### A target effective hole mass among crystals that contain scandium

There are 11 crystals that contain scandium to choose from. We want an effective hole mass of 1.53 mₑ, with a tolerance of 0.04 mₑ. VASP 6.6.1 computes one candidate at a time with mBJ. The geometry of each crystal was first relaxed with PBE.

The table gives the band gap for each candidate. These values come from earlier calculations.

| candidate | structure | band gap (eV) |
|---|---|---|
| Sc2AlGaN4 | Pmm2 | 2.328 |
| Sc3AlGa4S12 | R3 | 2.164 |
| ScInN2 | R-3m | 2.761 |
| ScGaAs2 | R3m | 1.458 |
| Sc2AlGaN4 | R3m | 1.693 |
| YSc2N3 | Immm | 1.002 |
| YScIn2N4 | P-1 | 1.867 |
| ScNbO4 | P-4m2 | 2.816 |
| ScAlO3 | R3c | 5.844 |
| Sc3TaO7 | Cmmm | 4.151 |
| YSc2N3 | P-3m1 | 0.948 |

For crystals that contain scandium, band gaps and effective hole masses mostly rise together in earlier results. So a larger band gap points to a larger effective hole mass. The choice follows this rule.

We start with Sc2AlGaN4 (R3m). The result is 0.84 mₑ. Too low. The next candidate needs a larger band gap. We take ScNbO4, at 2.816 eV. The result is 1.50 mₑ. This crystal is the one we were looking for. The search ends.